Finding a crystal with a target bulk modulus among crystals of space group P3m1

Our question is which of 13 crystals of space group P3m1 has a bulk modulus of 48 GPa, allowing a tolerance of 1 GPa. We calculate the bulk modulus with PBE+D3(BJ) in VASP, one candidate after another. The volume per atom of each candidate is already known from earlier calculations, and the table below lists it.

| candidate | volume per atom (Å³) |
|---|---|
| Zn2BrN | 17.740 |
| Ge2Se3S | 21.549 |
| HfPtSe3S | 21.989 |
| WMoSeS3 | 17.922 |
| WMoSe3S | 19.152 |
| Be2BiI | 25.172 |
| GeSnSe2S2 | 22.376 |
| Zr3HfP4I4 | 26.260 |
| CdSiS3 | 19.038 |
| CdHgSeS | 27.329 |
| Sc2Te2ICl | 29.554 |
| Al4Te2SeS | 26.550 |
| Hf3Se2S4 | 22.411 |

Earlier results for crystals of space group P3m1 show that those with a larger volume per atom mostly have a lower bulk modulus, and we can use this to guide our choice. To get started, we calculate Zr3HfP4I4 and obtain 33 GPa. That falls short of the target, so we move to a smaller volume per atom and calculate Ge2Se3S (21.549 Å³). The result is 39 GPa. Since the result is too low, the next candidate should have a smaller volume per atom. CdSiS3, at 19.038 Å³, gives 43 GPa. The result is too low. Following our rule, we turn to Zn2BrN, which has a smaller volume per atom of 17.740 Å³, and obtain 48 GPa. With this result we have found the crystal we were after, and no further calculations are needed. In total, the search for 48 GPa took four runs.